Candidates for a target minimum direct gap among crystals that contain zinc

Candidates: 10 crystals that contain zinc. The minimum direct gap of each is calculated in turn with PBE0@PBE in GPAW until one reaches 3.793 eV within 0.100 eV. The crystal structures were relaxed beforehand with a different method, PBEsol. The candidates and their known mean atomic mass values are as follows.

| candidate | mean atomic mass (u) |
|---|---|
| Zn4SeS3 (Cm) | 55 |
| ZnS (P3m1) | 49 |
| CdZnS2 (P6_3mc) | 60 |
| MgZn2CdO4 (P3m1) | 41 |
| Mg5ZnO6 (C2/m) | 24 |
| Zn2Al3GaO8 (R-3m) | 29 |
| ZnCd3Se4 (P-43m) | 90 |
| KLaZnH6 (P3m1) | 28 |
| Zn5PbS6 (P3m1) | 61 |
| MgZnSe2 (Cm) | 62 |

Guide for crystals that contain zinc: a higher mean atomic mass mostly means a smaller minimum direct gap, according to earlier results.

1. ZnS is calculated first. Its minimum direct gap is 4.155 eV.
2. The result is above the target, so the next candidate has a higher mean atomic mass: CdZnS2, at 60 u. It gives 3.166 eV.
3. A straight line through the last two results places the target at a mean atomic mass of about 53 u. Of the remaining candidates, Zn4SeS3 is nearest, at 55 u, and gives 3.745 eV.

The target of 3.793 eV is met by this crystal, and the search stops here.